## Finding the pressure that gives BaS (rock salt) a chosen minimum direct gap

The question here is which pressure sets the minimum direct gap of BaS (rock salt) to 2.301 eV, within 0.004 eV, and we answer it with PBEsol+D3 calculations in PySCF. For the structures, we rely on a prior relaxation with r2SCAN. The available settings are 0, 0.5, 1 and 1.5 GPa, and no others.

At 0 GPa, the first run yields 2.331 eV. A first result above the target at the outermost setting leaves only one direction open. The search therefore turns to 0.5 GPa and finds 2.303 eV. This is close enough to the target of 2.301 eV, which ends the search after two runs.